Our question concerns AlCo (CsCl type): what pressure brings its Fermi velocity to 2.938 ×10⁵ m/s, give or take 0.006 ×10⁵ m/s? To find out, we run PBE calculations in Quantum ESPRESSO. The set of possible settings is fixed: runs can be made at 0, 1.5, 3 and 6 GPa, but not at any other value.

Our first run is at 0 GPa, and it comes out at 2.876 ×10⁵ m/s. Run one took an extreme setting and fell short. Settings on one side are all that is left. Trying 3 GPa gives 2.934 ×10⁵ m/s. This meets the target of 2.938 ×10⁵ m/s within the tolerance, and the search is complete.